Calculations with PBEsol, run in VASP, are used to locate the biaxial strain in the (001) plane at which the mean nearest-neighbour distance of AlCuAgPt (Pmmm) comes to 2.5951 Å, with a tolerance of 0.0040 Å. Calculations are available at -1.6, -0.8, 0, +0.8 and +1.6 % and at no other settings.

At 0 %, the starting point, the result is 2.6358 Å. It is known that stretching a crystal usually moves its atoms apart. Given a value that is too high, the search turns to -0.8 %, where the result is 2.6144 Å.

Drawing a straight line through the two latest points, one expects the target at roughly -1.52 %. At -1.6 %, the nearest setting available, the calculation gives 2.5934 Å. With this result inside the tolerance, the search stops here, having taken three runs.